Among 9 crystals of the Cu3Au type that contain germanium, which one has a density of 2.730 g/cm³, within 0.100 g/cm³? We calculate the density one candidate at a time with PBE in the unnamed code. Here is the mean atomic mass for each candidate, known before we start:

| candidate | mean atomic mass (u) |
|---|---|
| Ca3Ge | 48.22 |
| PtGe3 | 103.24 |
| CoGe3 | 69.21 |
| HfGe3 | 99.09 |
| HgGe3 | 104.62 |
| PdGe3 | 81.08 |
| NiGe3 | 69.15 |
| GeSe3 | 77.39 |
| ZnGe3 | 70.82 |

We lean on earlier results for crystals of the Cu3Au type that contain germanium here, which show that those with a higher mean atomic mass mostly also have a higher density. The first calculation is for HfGe3, and the result is 8.952 g/cm³. The result is too high, so a crystal with a lower mean atomic mass comes next: NiGe3, with a mean atomic mass of 69.15 u. It gives 6.990 g/cm³. We're above the target, so we pick Ca3Ge, whose mean atomic mass of 48.22 u is lower. That gives 2.772 g/cm³. That settles it: this crystal is the one we were looking for.